Progress on screening crystals of space group Fm-3m by net spin moment per atom

Which of these 11 crystals of space group Fm-3m has a net spin moment per atom of 0.50 μB, within 0.05 μB? We calculate the net spin moment per atom one candidate at a time with PBEsol in GPAW. From previous calculations we know the mean nearest-neighbour distance for every candidate. Here they are:

| candidate | mean nearest-neighbour distance (Å) |
|---|---|
| CoCu3 | 2.444 |
| Ca2ZrRuO6 | 2.119 |
| SrCaRu2O6 | 2.104 |
| SrRu2PbO6 | 2.122 |
| Ba2MnWO6 | 2.145 |
| MnCo6Pt | 2.520 |
| Rb2MnF6 | 2.085 |
| Fe3Pb | 2.618 |
| Cs2NaFeF6 | 2.233 |
| ZrRuPb2O6 | 2.144 |
| KVAg2F6 | 2.170 |

Previous calculations on crystals of space group Fm-3m show a pattern: where the mean nearest-neighbour distance is larger, the net spin moment per atom is mostly larger as well. This steers our choice. The first candidate is Rb2MnF6, and it gives 0.33 μB. Since we fell short, the next candidate is Ba2MnWO6, whose mean nearest-neighbour distance is larger at 2.145 Å. It comes out at 0.49 μB. So this is the crystal we were looking for, and the search ends after two runs.